Finding the biaxial strain in the (001) plane at which V3Fe3Co2 (P-4m2) reaches a target volume per atom

The goal is a volume per atom of 11.026 Å³ for V3Fe3Co2 (P-4m2), within 0.007 Å³, by adjusting the biaxial strain in the (001) plane. The runs below were done with LDA in the unnamed plane-wave code. Of all the settings one might want, only -0.5, 0, +0.5 and +1 % can actually be computed.

I started at 0 %, which gives 10.933 Å³. So far the result is too low, and because stretching a crystal usually gives it more volume, the search moves to +1 %. That run gives 11.022 Å³. This is within tolerance. The answer is +1 %, with 11.022 Å³ against the target of 11.026 Å³, found in two runs.